To find the biaxial strain in the (001) plane at which Os2Si3 (Pbcn) attains a volume per atom of 14.25 Å³, within 0.04 Å³, we performed a series of PBEsol calculations with VASP 6.6.1. Since runs are possible only at -1.5, 0, +1.5 and +3 %, the answer is restricted to these values.

At -1.5 %, the initial run gives 13.70 Å³.
It is known that stretching a crystal usually gives it more volume. As the current result was too low, this pointed to +1.5 % as the next setting, and the run there gave 14.23 Å³.
This value lies within the tolerance, so the search was complete after two runs.